Question: which of 11 crystals that contain tin reaches an effective electron mass of 0.20 mₑ, to within 0.02 mₑ? Candidates are run one after another with RPBE in SIESTA 5.4.2.

Earlier calculations give the minimum direct gap of each candidate, listed below.

| candidate | minimum direct gap (eV) |
|---|---|
| WSnO5 (Pm) | 1.286 |
| WSnO5 (Pmn2_1) | 1.445 |
| ZrSn3S8 (R-3m) | 0.718 |
| ZrTiSn2O6 (Amm2) | 1.721 |
| Hf2Sn3O10 (R-3m) | 1.317 |
| Cd3SnSe2S2 (P3m1) | 1.030 |
| ZnCd3Sn2Se5S (P3m1) | 0.779 |
| NaSnP (P6_3mc) | 0.831 |
| Si2SnO6 (C2) | 3.194 |
| TiSi2SnO8 (Pmmm) | 1.153 |
| Si2GeSnO8 (Pmmm) | 1.197 |

Since earlier results for crystals that contain tin show a larger minimum direct gap mostly going with a larger effective electron mass, the search follows that pattern when choosing candidates.

A first calculation for Si2SnO6 gives an effective electron mass of 0.70 mₑ.

That is too high, so next comes a crystal with a smaller minimum direct gap: ZrTiSn2O6, at 1.721 eV. It gives 0.34 mₑ.

From the last two results, a straight line suggests a minimum direct gap of roughly 1.148 eV. We try TiSi2SnO8 (1.153 eV), the nearest remaining, and get 0.58 mₑ.

TiSi2SnO8 didn't behave as the rule of thumb suggests, and the result drifted from the target. Other factors besides the minimum direct gap matter here, and we keep going. Since that is too high, we pick ZrSn3S8, whose minimum direct gap is smaller at 0.718 eV. Its result is 0.19 mₑ.

This crystal is the one we were after, and the search ends.